The pressure at which LaAgO2 (R-3m) attains a chosen lattice parameter a

The aim here is to find the pressure at which LaAgO2 (R-3m) has a lattice parameter a of 3.762 Å to within 0.006 Å. We address this with PBEsol in the unnamed plane-wave code. Runs are available at 0, 2.5, 5 and 10 GPa and at no other settings.

At 0 GPa, the starting point, the result is 3.799 Å.

The value so far is too high. Since pressure usually shortens the lattice parameters, the next run moved to 2.5 GPa, which gave 3.764 Å. This meets the target of 3.762 Å within the tolerance, which concludes the search.